Calculations with HSE06@PBE in GPAW 26.7.0 are used to track down the strain along a shortest lattice vector under uniaxial stress at which the minimum direct gap of Sb2S3 (single layer) comes to 1.296 eV, allowing a margin of 0.004 eV. The structures themselves were not optimized in this step but had already been relaxed with PBEsol. Because runs can only be performed at 0, +1.2, +2.4 and +4.8 %, the question comes down to choosing among these settings.

To begin with, a run at 0 % gives 1.387 eV.

The search began at the edge of the range, where the result turned out too high. That narrowed the options to settings on one side only, and the following run, with +2.4 %, gives 1.361 eV.

Heading the right way but not yet far enough, the search pushes on to +4.8 %, where the result is 1.298 eV.

That is within the tolerance, so the search ends there, after three runs.